### Searching crystals with the Heusler structure for a target maximum atomic spin moment

Goal: among 11 crystals with the Heusler structure, one with a maximum atomic spin moment of 2.66 μB, within 0.10 μB. The maximum atomic spin moment is calculated per candidate with LDA in GPAW 26.7.0. The crystal structures were relaxed with PBEsol before these calculations.

Previous calculations provide the density of states near the Fermi level of each candidate. The table lists them.

| candidate | DOS within 0.2 eV of the Fermi level (states/eV per atom) |
|---|---|
| GaFe2Co | 1.154 |
| CoNi2Si | 1.261 |
| GaFe2Au | 0.982 |
| NiAg2Ru | 0.754 |
| MnCo2Pb | 0.373 |
| VNi2Sn | 1.117 |
| CoNi2Rh | 1.832 |
| MnAg2Sn | 0.366 |
| VCo2Ge | 1.400 |
| MnAlCo2 | 0.531 |
| Ni2MoSn | 1.343 |

Earlier results for crystals with the Heusler structure suggest a rule. Those with a higher density of states near the Fermi level mostly show a smaller maximum atomic spin moment, and this steers the choice.

First we calculate Ni2MoSn: the maximum atomic spin moment is 0.35 μB. We need a higher value and therefore a lower density of states near the Fermi level. The next candidate, MnCo2Pb (0.373 states/eV per atom), yields 3.06 μB. The last two results, joined by a straight line, point to a density of states near the Fermi level near 0.516 states/eV per atom. Running MnAlCo2, whose density of states near the Fermi level of 0.531 states/eV per atom is the nearest among those left, gives 2.47 μB. This search ends after three runs with no match for the target of 2.66 μB. By the search rule, the density of states near the Fermi level of the wanted crystal should lie between 0.373 states/eV per atom and 0.531 states/eV per atom. No candidate left on the list has a density of states near the Fermi level there. The best result so far was that of MnAlCo2, at 2.47 μB.